The biaxial strain in the (100) plane is sought at which the volume per atom of Bi2TeO6 (Cmce) comes to 12.880 Å³, within 0.030 Å³. The volume per atom is calculated with PBEsol in VASP. Only the settings -3, -2, -1 and 0 % are available for calculation.

First result, at -1 %, is 13.233 Å³. It is known that stretching a crystal usually gives it more volume. With the value too high, the search moves to -3 %, which gives 12.896 Å³. The result lies within the tolerance around the target 12.880 Å³. The search stops after two runs.